**Progress on finding the biaxial strain in its plane that gives ZnCdP2S6 (single layer) the wanted mean nearest-neighbour distance**

For ZnCdP2S6 (single layer) we set out to find the biaxial strain in its plane at which its mean nearest-neighbour distance reaches 2.1825 Å, within 0.0010 Å, by calculation with PET-OMat-S in UPET. Our runs are restricted to -2, -1, 0, +1 and +2 %, which means any answer must come from among these points.

Our starting point was -2 %, where the calculation gave 2.1571 Å.

Since stretching a crystal usually moves its atoms apart, and the value found so far was too low, the search shifted to -1 %, where the result was 2.1634 Å.

A linear estimate from the latest two points places the target at roughly +2.0 %, and the run at the nearest setting, +2 %, returned 2.1831 Å.

This lies within the tolerance, so the search ended here after three runs.

All of the runs described above appear in the next table, listed in the sequence in which they were made.

\begin{tabular}{lr}
\hline
strain (\%) & mean nearest-neighbour distance (Å) \\
\hline
-2 & 2.1571 \\
-1 & 2.1634 \\
2 & 2.1831 \\
\hline
\end{tabular}